Here we have 12 crystals that contain zinc, and we want the one whose elastic constant C44 is 18.7 GPa, within 3.0 GPa. We'll compute elastic constant C44 candidate by candidate with MACE-MPA-0+D3(BJ) in MACE.

From earlier calculations we already know the mean nearest-neighbour distance for every candidate. The table lists them.

| candidate | mean nearest-neighbour distance (Å) |
|---|---|
| ZnSnTe2 (R3m) | 2.69 |
| Mg2Zn3O5 (I-4m2) | 1.98 |
| MgZn3CdO5 (R3m) | 2.00 |
| Sc2ZnO4 (spinel) | 2.06 |
| HfZnCdGeO6 (R3) | 1.97 |
| ZnCS3 (R-3c) | 1.86 |
| Zn3Hg3SeS5 (P3m1) | 2.42 |
| Zn3CdO4 (P-43m) | 2.02 |
| ZnCd4TeSe4 (R3m) | 2.62 |
| Zn2Be3Cd2Te7 (R3m) | 2.54 |
| Zn2Cd2Te3Se (R3m) | 2.66 |
| Mg2Zn4Se5S (P3m1) | 2.45 |

Looking at earlier results for crystals that contain zinc, we see that a larger mean nearest-neighbour distance usually comes with a lower elastic constant C44. That tells us where to look. First up is HfZnCdGeO6: 85.0 GPa. Too high. Next is Zn2Cd2Te3Se, whose mean nearest-neighbour distance is larger at 2.66 Å, and it gives 12.0 GPa. A linear estimate from the last two runs points to a mean nearest-neighbour distance of around 2.60 Å. So next is ZnCd4TeSe4, at 2.62 Å, and the result is 10.4 GPa. So ZnCd4TeSe4 took us further from the target, even though mean nearest-neighbour distance said otherwise. Mean nearest-neighbour distance is only a rough guide, and the search continues. Since the result is below the target, we pick Zn2Be3Cd2Te7 with its smaller mean nearest-neighbour distance of 2.54 Å. That gives 14.3 GPa. The linear estimate from the last two results says mean nearest-neighbour distance should be about 2.45 Å. We take Mg2Zn4Se5S, with 2.45 Å, the closest left, and get 17.3 GPa. That's within the tolerance of the target, so we have found our crystal.